## Finding a crystal with a chosen refractive index among crystals of space group C2

Target: refractive index of 3.0 ± 0.1 among 11 crystals of space group C2. Candidates are calculated one by one with r2SCAN in the unnamed plane-wave code. The candidates and their band gaps, as found in earlier calculations, are as follows.

<table>
<tr><th>candidate</th><th>band gap (eV)</th></tr>
<tr><td>Al2Ga4P5N</td><td>1.32</td></tr>
<tr><td>Ge3SnS8</td><td>2.65</td></tr>
<tr><td>Ga3AsP2O12</td><td>4.65</td></tr>
<tr><td>Al2Ga4PN5</td><td>1.43</td></tr>
<tr><td>GeSn3S8</td><td>2.45</td></tr>
<tr><td>Li2In2SeS3</td><td>2.50</td></tr>
<tr><td>Li2Ga2Se3S</td><td>2.89</td></tr>
<tr><td>Ge3SnSe8</td><td>1.93</td></tr>
<tr><td>AlAgSiTe2Se2</td><td>2.01</td></tr>
<tr><td>Ge3SnO8</td><td>3.52</td></tr>
<tr><td>Mg3ZnSe2S2</td><td>3.24</td></tr>
</table>

For crystals of space group C2, earlier results link band gap and refractive index: where the band gap is larger, the refractive index is mostly lower. This sets the order of the search.

1. First candidate: Ge3SnO8, refractive index 1.7.
2. To bring the value up, Al2Ga4P5N is chosen for its smaller band gap (1.32 eV). Result: 3.0.

This crystal is the one that was looked for, and the search ends.